Determination of the strain along [111] under uniaxial stress that sets the band gap of Ba2ZrPbO6 (Fm-3m)

Target: a band gap of 2.810 eV for Ba2ZrPbO6 (Fm-3m), within 0.005 eV. Variable: strain along [111] under uniaxial stress. Method: r2SCAN in the unnamed code. The available settings are restricted to -1, -0.5, 0, +0.5 and +1 %.

Run 1 is made at 0 %. Result: 2.789 eV.
Since the value is too low and its dependence on the setting is not yet known, a second run is made at -0.5 %. It gives 2.807 eV.
The result matches 2.810 eV within the tolerance. The search ends here.